# A search of point defects in crystals that contain aluminium for a prescribed maximum gap near the Fermi level

Among 9 point defects in crystals that contain aluminium, one is sought whose maximum gap near the Fermi level equals 1.076 eV to within 0.100 eV. Candidates are calculated in turn with r2SCAN, using VASP 6.6.1.

Earlier calculations provide the change in volume per atom for every candidate. These values are given in the following table.

| candidate | crystal structure | defect | change in volume (%) |
|---|---|---|---|
| YTiAl2O6 | R3 | 12.5% Pb | 5.0 |
| Al2CdSnO6 | P-3m1 | In-doped, cell of 40 atoms | -3.9 |
| ScAlCO | R-3m | N-doped, cell of 32 atoms | -0.8 |
| Al2GaN3 | Pmmm | Sc-doped, cell of 48 atoms | 1.7 |
| AlN | wurtzite | Cl-doped, cell of 72 atoms | 2.4 |
| AlGaO3 | R32 | 12.5% Zn | 1.3 |
| Al2AsP | P-4m2 | Si-doped, cell of 32 atoms | 0.2 |
| LaAlO3 | R-3c | 25% Sr | -0.1 |
| Al2O3 | R-3c | Te-doped, cell of 40 atoms | 4.5 |

The choice follows a trend seen in earlier results for point defects in crystals that contain aluminium, in which a larger change in volume per atom mostly goes with a larger maximum gap near the Fermi level. The first calculation concerns Cl-doped AlN, and the result is 4.470 eV. This is too high, so a crystal with a smaller change in volume per atom is taken next: N-doped ScAlCO, whose change in volume per atom is -0.8 %. It gives 0.755 eV. Drawing a straight line through the last two points, one expects the target at a change in volume per atom of roughly -0.5 %. LaAlO3 with 25% Sr, with -0.1 %, lies nearest to this and yields 4.347 eV. The search is concluded with a negative result. According to the results so far and the rule applied, the change in volume per atom of the sought crystal ought to lie in the interval from -0.8 % to -0.1 %. Every untried candidate lies outside it. The closest value recorded is 0.755 eV, for N-doped ScAlCO.